The question is at which share of N replaced by C the Debye temperature of Ta3Nb4VN8 (Cm) reaches 428.7 K, within 4.0 K. I answered it with calculations using MACE-MPA-0 in MACE 0.3.16. Runs were only possible at 25, 62.5, 75 and 100 %, so the answer is limited to those points.

I began at 62.5 % and got 452.5 K. To see which way to go from a value that is too high, a second run at 25 % is needed. It gives 526.3 K. Based on a straight line through the previous two runs, about 75 % should do it. Running at 75 %, the nearest option, gives 438.4 K. That moved the right way but not far enough, so the next run is at 100 %, further on. It gives 429.3 K. That is within tolerance of the target, so the search stops here.